We are looking for a crystal with a formation energy of −1.92 eV/atom, give or take 0.10 eV/atom, among 13 crystals that contain vanadium. Each candidate is calculated in turn with LDA, using GPAW 26.7.0. Known values of mean atomic mass for all candidates:

\begin{tabular}{lr}
\hline
candidate & mean atomic mass (u) \\
\hline
VSiGe (I4mm) & 50.6 \\
VMoGe4 (Cmme) & 72.9 \\
TiVO4 (I-4m2) & 27.1 \\
TiVCN (P4/mmm) & 31.2 \\
VNiSi (half-Heusler) & 45.9 \\
NbV3C4 (Pm-3m) & 36.7 \\
HfNbV2Se8 (P2/m) & 83.8 \\
VIrO4 (Cmmm) & 51.2 \\
V2CuSe4 (spinel) & 68.8 \\
HfV3C4 (Pm-3m) & 47.4 \\
VSbO5 (Amm2) & 36.1 \\
VFeO4 (Cmmm) & 28.5 \\
NbV3O8 (C222) & 31.1 \\
\hline
\end{tabular}

The choice is steered by earlier results for crystals that contain vanadium, in which mean atomic mass and formation energy mostly rise together, a higher mean atomic mass going with a higher formation energy.

First up is V2CuSe4, which gives −0.54 eV/atom. As the result is above the target, the next candidate should have a lower mean atomic mass. VNiSi, at 45.9 u, comes out at −0.38 eV/atom. Against expectation, VNiSi lands further from the target. Mean atomic mass is evidently not the only factor, and the search continues. Since that is too high, TiVO4 is run next for its lower mean atomic mass (27.1 u). It gives −2.99 eV/atom. A straight line through the last two results puts the target at a mean atomic mass of about 34.8 u. Of those left, VSbO5 (36.1 u) is nearest, and it gives −2.00 eV/atom. That matches the target of −1.92 eV/atom. Search closed after four runs.